Target: a volume per atom of 13.88 Å³ (tolerance 0.02 Å³) for HfTiN (Cmmm), adjusted through the strain along [010] under uniaxial stress. Method: PBE, the unnamed code. Within this data set, the setting takes the values -2.4, -1.2, 0, +1.2 and +2.4 % only.

The first run, at 0 %, gives 13.98 Å³. The result is too high. The side of the next step is fixed by the fact that stretching a crystal usually gives it more volume, and the run at -1.2 % gave 13.89 Å³. This value lies within the tolerance of the target, and the search stops here.